We search 10 crystals of space group I-42m for a band gap of 1.94 eV, within 0.10 eV, calculating one candidate at a time with vdW-DF-cx in SIESTA. The structures come from an earlier relaxation with PBEsol. Our starting point is the mean atomic mass of each candidate, listed below.

```
candidate     mean atomic mass (u)
MnCu2SnS4                     53.6
V2FeCoNi6Pd6                  75.5
Cu2ZnSnSe4                    78.4
BaSrZr2O6                     50.3
LaYSc2O6                      41.4
SrTi2PbO6                     48.7
ZnCu2GeSe4                    72.6
Ba6SiSnO10                    62.8
CdCu2SnTe4                   108.6
ZrHf3O8                       62.9
```

For crystals of space group I-42m, earlier results link a higher mean atomic mass to a smaller band gap in most cases. We let this steer the search.

For BaSrZr2O6, our first candidate, the band gap is 3.50 eV.

Since the value lies above the target, we move to a higher mean atomic mass and take ZnCu2GeSe4, at 72.6 u. It yields 0.00 eV.

A linear estimate from the last two results points to a mean atomic mass of about 60.2 u. We take Ba6SiSnO10, at 62.8 u the closest remaining candidate, and obtain 1.91 eV.

This crystal meets the requirement, and we end the search.